At which pressure does the c-axis product of resistivity and mean free path of ScB2 (P6/mmm) reach 11.942 ×10⁻¹⁶ Ω m², within 0.006 ×10⁻¹⁶ Ω m²? We answer this with r2SCAN calculations in the unnamed code. The available settings are 0, 1.5, 3 and 6 GPa. No other settings can be run.

We start at 0 GPa. The result is 11.979 ×10⁻¹⁶ Ω m².
The first run was at an end of the available range, and the result came out too high. This leaves settings on one side only. The next choice is 1.5 GPa, which gives 11.953 ×10⁻¹⁶ Ω m².
That moved toward the target but fell short. At 3 GPa, further on, the result is 11.924 ×10⁻¹⁶ Ω m².
The search ends without a match. The target of 11.942 ×10⁻¹⁶ Ω m² sits between the results for 1.5 GPa and 3 GPa. These settings are adjacent, and neither result is close enough. The best is 1.5 GPa, giving 11.953 ×10⁻¹⁶ Ω m². Interpolating linearly gives an estimate of about 2.1 GPa.